## Dependence of the electron affinity of AlCuTe2 (single layer) on strain along the line at right angles to a shortest lattice vector under uniaxial stress

The aim is the strain along the line at right angles to a shortest lattice vector under uniaxial stress giving AlCuTe2 (single layer) an electron affinity of 3.737 eV, within 0.030 eV, found by PBEsol calculations in GPAW. The runs are restricted to 0, +1.5, +3 and +6 %.

A first calculation at +6 % yields 4.040 eV.

The next run uses +3 % and gives 3.716 eV. It lies on the only remaining side, because the first run, at an extreme setting, was too high.

As this lies within the tolerance, no further runs are needed. The search took two runs.